# Tuning the lattice parameter c of Ru2AsS (Pmm2) by pressure

Find the pressure at which Ru2AsS (Pmm2) has a lattice parameter c of 5.52 Å, within 0.02 Å. The runs use PBEsol in CP2K 2026.2. Only the settings 0, 5, 10 and 15 GPa can be used for runs.

The first run, at 10 GPa, gives 5.64 Å. Because pressure usually shortens the lattice parameters, a result that is too high calls for 15 GPa next. It gives 5.52 Å. The result meets the target 5.52 Å within the tolerance, so no further run is needed.